Target minimum direct gap of SiO2 (rutile) and the corresponding biaxial strain in the (100) plane

This memo sets out a search for the biaxial strain in the (100) plane giving SiO2 (rutile) a minimum direct gap of 7.733 eV within 0.050 eV, using HSE06@PBE calculations in GPAW. All structures were first relaxed at the PBEsol level. Only the settings -2, -1, 0, +1 and +2 % are available for calculation.

At -2 % the result is 8.037 eV.

Because the first setting was at the edge of the range and its value was too high, the remaining settings all lie in one direction. -1 % follows and returns 7.764 eV. This meets the target of 7.733 eV within tolerance. The search is complete after two runs.